Calculations with PBEsol in Quantum ESPRESSO 7.5 determine which biaxial strain in the (0001) plane brings the mean nearest-neighbour distance of Zn4S3O (P3m1) to 2.190 Å, within 0.001 Å. For this search, runs are limited to -2, -1, 0, +1 and +2 %.

At -1 %, the first calculation yields 2.175 Å. The current value is too low. Since stretching a crystal usually moves its atoms apart, the next run moves to +1 %, which gives 2.190 Å. This meets the target of 2.190 Å within the tolerance, and the search is complete after two runs.